We searched for the biaxial strain in the (010) plane that brought the strain normal to the plane of FeB (Pnma) to 0.8 %, within 0.2 %, using PET-OMat-S calculations performed with UPET. The grid of settings comprised -2, -1, +1 and +2 % only.

The search began at +2 %, where the value was -1.6 %.

The result was too low. It is known that a crystal that is stretched in a plane usually gets thinner across it. The search therefore moved to +1 %, and this run gave -0.8 %.

The straight line through the previous two runs crossed the target at about -1.0 %. At -1 %, the setting nearest to this, the value was 0.9 %.

This lay close enough to the target of 0.8 %, and the search stopped after three runs.

The following table summarizes every run carried out for this section, in chronological order.

\begin{tabular}{lr}
\hline
strain (\%) & normal strain (\%) \\
\hline
2 & -1.6 \\
1 & -0.8 \\
-1 & 0.9 \\
\hline
\end{tabular}